PBEsol calculations in Quantum ESPRESSO 7.5 are used to find the biaxial strain in the (001) plane at which the density of SnO2 (rutile) equals 6.69 g/cm³ to within 0.01 g/cm³. Runs are available at -0.75, 0, +0.75 and +1.5 % and at no other settings.

At 0 %, the starting point, the calculation yields 6.81 g/cm³.

The value obtained so far is too high. Since stretching a crystal usually lowers its density, the next run uses +0.75 %, which gives 6.75 g/cm³.

A straight line through the last two runs reaches the target at about +1.50 %. The nearest available setting is +1.5 %, which gives 6.68 g/cm³.

That is within the tolerance, and the search stops here, after three runs in total.